**Which of the crystals of three elements has the desired minimum direct gap?**

The task is to find, among 10 crystals of three elements, one whose minimum direct gap equals 4.85 eV to within 0.20 eV. Candidates are calculated one after another with r2SCAN, using VASP. The atomic positions and cell shapes come from a prior relaxation at the PBEsol level. The mean atomic mass is already known for each candidate and is listed in the following table.

\begin{tabular}{lrr}
\hline
candidate & structure & mean atomic mass (u) \\
\hline
Li8SnO6 & R-3 & 18.01 \\
LaAlO3 & Imma & 42.78 \\
Ga5C3N & P6\_3mc & 44.30 \\
Si2N2O & Cmc2\_1 & 20.04 \\
MgGeO3 & Cmcm & 28.99 \\
Sc2GaN3 & Immm & 33.61 \\
Cd3SeS2 & C2/m & 80.05 \\
Lu3Te3N & P-62m & 131.67 \\
Sc3GaN4 & P-6m2 & 32.58 \\
ZrHfO4 & I-4m2 & 55.62 \\
\hline
\end{tabular}

For crystals of three elements, earlier work suggests a general tendency: where the mean atomic mass is higher, the minimum direct gap is mostly smaller. The search makes use of this. Beginning with Ga5C3N, the minimum direct gap is found to be 0.64 eV. Too low, then. Moving to a lower mean atomic mass leads to Li8SnO6 (18.01 u), for which the calculation returns 4.91 eV. This crystal is therefore the one sought, and the search ends here.